Which of 13 crystals that contain hafnium has a formation energy of −1.4737 eV/atom, within 0.1000 eV/atom? We calculate the formation energy with PBE in VASP 6.6.1, one candidate at a time.

We do not need to calculate the mean atomic mass. It is known for all candidates:

| candidate | structure | mean atomic mass (u) |
|---|---|---|
| HfTi2SnO8 | Imm2 | 43.41 |
| KScHf2O6 | P4/mmm | 53.70 |
| Hf4Ni7Ge6 | Im-3m | 91.80 |
| HfTiSi2 | Pmmn | 70.63 |
| HfTaNbN3 | Cm | 82.39 |
| Zr2HfWS8 | C2/m | 66.77 |
| Hf18Co5SiSn3 | Pm | 144.14 |
| Y2Hf2O7 | Fd-3m | 58.80 |
| Hf3CoRu2As3 | Amm2 | 113.48 |
| HfWC2 | P-6m2 | 96.59 |
| Zr4HfC2N3 | R-3m | 60.94 |
| Hf2Pt2SeS7 | Cm | 87.54 |
| HfTiMoN3 | Imm2 | 60.72 |

Among crystals that contain hafnium, a higher mean atomic mass mostly goes with a higher formation energy, according to earlier results. That helps us pick the next candidate. First candidate: HfWC2. Its formation energy is −0.3286 eV/atom. This is too high, so we go to a crystal with a lower mean atomic mass. That is Zr2HfWS8, with 66.77 u. Its result is −1.2412 eV/atom. From the last two results, a straight line points to a mean atomic mass of roughly 59.17 u. We take Y2Hf2O7, with 58.80 u, as the closest. It gives −3.5860 eV/atom. Too low. The next candidate should have a higher mean atomic mass. We choose Zr4HfC2N3, whose mean atomic mass is 60.94 u, and get −1.4730 eV/atom. It meets the target within the tolerance. We have found our crystal.